The task is to find, among 11 crystals that contain tin, a crystal whose effective electron mass is 0.36 mₑ, to within 0.02 mₑ. Each candidate is calculated in turn with PBEsol in VASP. Each candidate's minimum direct gap has been calculated before, and the values are summarised below.

| candidate | minimum direct gap (eV) |
|---|---|
| ZrGe2SnO6 (Pm) | 2.8 |
| CdSnTeS (P3m1) | 0.8 |
| HfSnN2F2 (P-4m2) | 1.7 |
| Zn2SiSnAs4 (I-4) | 0.5 |
| CsSnF3 (cubic perovskite) | 1.3 |
| Si2SnPbO8 (Pm) | 0.8 |
| SnCO4 (P2_1) | 1.9 |
| Si2Ge3SnN8 (Imm2) | 2.2 |
| K2GeSnO4 (C2) | 2.6 |
| ZrSn2Pb3O9 (P4mm) | 2.6 |
| SiGe2SnO8 (C2) | 2.9 |

Since earlier results for crystals that contain tin show that a larger minimum direct gap mostly goes with a larger effective electron mass, we can use the minimum direct gap to guide the choice. We begin with ZrGe2SnO6. Its effective electron mass comes out as 0.72 mₑ. This is above the target. A smaller minimum direct gap should help. HfSnN2F2 has a minimum direct gap of 1.7 eV, and its result is 0.34 mₑ. With this result the search ends: this crystal is the one that was looked for.